**Formation energy of crystals of four elements: locating a target value**

Among 12 crystals of four elements, we look for one with a formation energy of −3.5449 eV/atom, to within 0.1000 eV/atom. Candidates are calculated one after another with MACE-MPA-0+D3(BJ) in MACE 0.3.16. Previous calculations provide the volume per atom of all candidates. They are collected in the following table.

| candidate | volume per atom (Å³) |
|---|---|
| Ga2In2TeS3 (R3m) | 25.57 |
| Ca2ScNbO6 (P4/mmm) | 13.05 |
| LuYSc2O6 (I-42m) | 12.20 |
| SrYGaO4 (I4mm) | 12.67 |
| Sr2TaGaO6 (I4/m) | 12.44 |
| Ba2ScTaO6 (P4/mmm) | 14.15 |
| TiPbTeO2 (P4/mmm) | 18.05 |
| MgZnFeH6 (F-43m) | 6.65 |
| GaIn3As2P2 (P-4m2) | 25.73 |
| Al2GaBSb4 (Pm) | 25.99 |
| LaY2ScO6 (Cm) | 13.94 |
| Al4TeSe2S (P3m1) | 25.21 |

Earlier results for crystals of four elements show that those with a larger volume per atom mostly have a higher formation energy. This guides the choice of the next candidate.

The search begins with Al2GaBSb4, which gives 0.1084 eV/atom.

The last result is too high, so the next candidate has a smaller volume per atom: LuYSc2O6, with 12.20 Å³. It gives −3.5631 eV/atom.

This is the crystal that was looked for. The search took two runs.